This page records a search among 11 crystals of space group Fd-3m that contain oxygen for a minimum direct gap of 5.5 eV (tolerance 0.1 eV). Each candidate was calculated individually with PBE as implemented in CP2K 2026.2. All calculations start from structures relaxed with r2SCAN.

The table below lists the mean atomic mass of each candidate, which is already known.

| candidate | mean atomic mass (u) |
|---|---|
| Y2Zr2O7 | 42.93 |
| Y2Hf2O7 | 58.80 |
| Sn2Sb2O7 | 53.90 |
| Sn2Bi2O7 | 69.76 |
| Y2Ti2O7 | 35.05 |
| SiO2 | 20.03 |
| Y2Ge2O7 | 39.55 |
| GeO2 | 34.88 |
| SnO2 | 50.24 |
| TaAgO3 | 67.36 |
| Y2Si2O7 | 31.45 |

The selection is guided by earlier results for crystals of space group Fd-3m that contain oxygen: in these, a higher mean atomic mass mostly goes with a smaller minimum direct gap.

The search begins with TaAgO3, which gives 1.6 eV. To raise the result, a candidate with a lower mean atomic mass is needed. SiO2, at 20.03 u, gives 5.5 eV. The result falls within the tolerance, so this crystal is the one that was looked for, and the search ends after two runs.